Al5CoCu (Cm): which strain along [010] under uniaxial stress gives a density of 4.35 g/cm³, to within 0.01 g/cm³? Calculations with r2SCAN in VASP 6.6.1 should answer this. We are restricted to -1.2, 0, +1.2 and +2.4 %. Any other setting cannot be run.

At 0 % the result is 4.32 g/cm³.

As the value is too low and stretching a crystal usually lowers its density, the search moves to -1.2 %. This gives 4.35 g/cm³.

Inside the tolerance, so search finished. Total: two runs.